The question here is at which biaxial strain in the (100) plane the density of Al2In2SbAs2P (Pm) comes within 0.009 g/cm³ of 4.570 g/cm³. I answered it with PBE calculations in VASP. The answer has to come from runs at -2, -1, 0, +1 and +2 %, as I cannot run at any other setting.

A first calculation at 0 % gives 4.476 g/cm³.

The current value is too low. From physics, stretching a crystal usually lowers its density. The next setting is therefore −2 %, and there the value is 4.570 g/cm³.

The result meets the target of 4.570 g/cm³ within the tolerance, so the search ends after two runs.